## Which of the crystals of space group I-42d that contain sulfur has the wanted minimum optical phonon frequency

This entry searches 10 crystals of space group I-42d that contain sulfur for one with a minimum optical phonon frequency of 48 cm⁻¹, within 3 cm⁻¹. Candidates are calculated one by one with PET-OMAD-S in UPET.

Known mean atomic mass for each candidate:

```
candidate  mean atomic mass (u)
CuInS2                     60.6
SiS2                       30.7
RbInS2                     66.1
NaGaS2                     39.2
KGaS2                      43.2
Y2CdS4                     59.8
ZnBeS2                     34.6
NaInS2                     50.5
CsInS2                     78.0
LiGaS2                     35.2
```

For crystals of space group I-42d that contain sulfur, earlier results indicate that the minimum optical phonon frequency is mostly lower where the mean atomic mass is higher. The search uses this to decide which candidate to try.

1. The search starts with ZnBeS2. The result is 113 cm⁻¹.
2. That is too high. So the next candidate has a higher mean atomic mass: RbInS2, with 66.1 u. It gives 47 cm⁻¹.

This crystal meets the target. Done.